Search over strain along [0001] under uniaxial stress for a target density of states near the Fermi level of HfGaNi (P-62m)

Runs with WC in Quantum ESPRESSO were carried out on HfGaNi (P-62m) to find the strain along [0001] under uniaxial stress that gives a density of states near the Fermi level of 0.35 states/eV per atom, within 0.01 states/eV per atom. Relaxation of the crystal structures was carried out earlier with r2SCAN. The runs are limited to 0, +1, +2 and +3 %, and no other settings can be calculated.

A first run was made at +2 %, giving 0.39 states/eV per atom. A second run at +1 % was needed, because the value was too high and one run alone gives no direction. It yielded 0.35 states/eV per atom. As the target is reached within the tolerance, the search is stopped. Two runs were made in all.